Finding the strain along [110] under uniaxial stress that gives TaNi2 (I4/mmm) the wanted product of resistivity and mean free path

I looked for the strain along [110] under uniaxial stress at which TaNi2 (I4/mmm) has a product of resistivity and mean free path of 13.414 ×10⁻¹⁶ Ω m², within 0.010 ×10⁻¹⁶ Ω m². The runs used r2SCAN in the unnamed plane-wave code. All crystal structures come from an earlier relaxation with PBEsol. We can only run it at -1, 0, +1 and +2 %.

I started at -1 %. That gave 13.160 ×10⁻¹⁶ Ω m². My first run was at an end of the range. The value came out too low. That leaves settings on one side only, so I moved to 0 %. It gives 13.323 ×10⁻¹⁶ Ω m². From the last two runs, a linear estimate gives roughly +0.6 %. So I ran +1 %, the nearest setting. That gave 13.376 ×10⁻¹⁶ Ω m². A linear estimate from the last two runs puts the target near +1.7 %. I used +2 %, the closest setting available. The result was 13.434 ×10⁻¹⁶ Ω m². I could not reach 13.414 ×10⁻¹⁶ Ω m². The neighbouring settings +1 % and +2 % bracket it, but both results are outside the tolerance. +2 % is closest, with 13.434 ×10⁻¹⁶ Ω m². A straight line between them crosses the target near +1.7 %.